## Finding the share of Se replaced by S at which HfSn3Se8 (single layer) reaches a target ionisation energy

Calculations with PBEsol in GPAW 26.7.0 are used to locate the share of Se replaced by S at which HfSn3Se8 (single layer) has an ionisation energy of 6.73 eV, within 0.04 eV. Calculations are available only at 0, 25, 62.5, 75 and 100 %.

At 0 %, the starting point, the value is 5.99 eV.
A value that is too low at the extreme setting of the range leaves only one direction open. The search continued with 25 % and obtained 6.07 eV.
Since the last step did not go far enough, the setting is advanced to 62.5 %, which yields 6.19 eV.
The result approached the target but did not reach it. A further step to 100 % gives 6.76 eV.
The search ends at 100 % with a value of 6.76 eV, which lies within the tolerance.
An interpolation between the calculated points puts exactly 6.73 eV at about 98.0 %.

The table that follows gives each run from the preceding description in chronological order.

```
share replaced (%)  ionisation energy (eV)
0                                     5.99
25                                    6.07
62.5                                  6.19
100                                   6.76
```